Problem: from 10 crystals of four elements, find a crystal with a longitudinal speed of sound of 5.3 km/s (tolerance 0.1 km/s). The longitudinal speed of sound is computed with PET-OMat-S in UPET 0.3.1 for one candidate at a time.

For each candidate, the table lists the mean nearest-neighbour distance obtained in earlier calculations.

```
candidate             mean nearest-neighbour distance (Å)
In2AgAsSe2 (I-4m2)                                  2.667
ZnPb2Te2Se (I4/mmm)                                 2.719
Hf3Zn2Ga3Co (P-6)                                   2.579
TiTaAlCo (Pmmm)                                     2.699
HgPbSeS (P4/mmm)                                    2.921
ZnAlSbSe (R3m)                                      2.538
CuAuPd4Sn2 (Pmmm)                                   2.806
Fe4Co5NiRu2 (I4/mmm)                                2.503
HfCr2AlN4 (P2/m)                                    2.084
Ga2InSbAs2 (P3m1)                                   2.586
```

For crystals of four elements, earlier results suggest that a larger mean nearest-neighbour distance usually comes with a lower longitudinal speed of sound, so the choice follows that trend.

The search begins with HfCr2AlN4, and the result is 7.7 km/s.

This is too high, so a crystal with a larger mean nearest-neighbour distance is taken next: Fe4Co5NiRu2, with 2.503 Å. It gives 5.3 km/s.

Its result lies within the tolerance, so this is the crystal that was looked for.